### Which strain along [010] under uniaxial stress brings the volume per atom of HfTiIr2Si4 (Pm) to a set value

Using rVV10 in the unnamed plane-wave code, we calculate the volume per atom of HfTiIr2Si4 (Pm) at several values of the strain along [010] under uniaxial stress until it reaches 15.173 Å³, within 0.008 Å³. Calculations are available only at -3, -2, -1 and 0 %, so the answer has to be chosen from among these settings.

A first calculation at −2 % yields 15.066 Å³. We know that stretching a crystal usually gives it more volume. With the value so far too low, this tells us to continue with −1 %, and that run yields 15.120 Å³. Taking the last two runs as points on a straight line puts the target at roughly 0.0 %. Running at 0 %, as near to that as the settings allow, gives 15.176 Å³. Since this lies within the tolerance of the target value, we stop here, having made three runs in total.